Search over pressure for a target mean nearest-neighbour distance of ScAl2BiO6 (I-42m)

The target is a mean nearest-neighbour distance of 1.9175 Å for ScAl2BiO6 (I-42m), with a tolerance of 0.0020 Å. The setting varied is pressure, and each point is calculated with PET-OMAD-S+D3(BJ) in UPET. Calculations are available only at 0, 4, 8 and 16 GPa.

We start at 4 GPa and obtain 1.9441 Å. The current value is too high. It is known that pressure usually brings the atoms closer together. Accordingly, 8 GPa comes next and yields 1.9345 Å.

A linear estimate from the last two points gives about 15.1 GPa. The closest setting available, 16 GPa, gives 1.9173 Å. With the result this close to 1.9175 Å, within the tolerance, no further runs are needed. The search took three runs.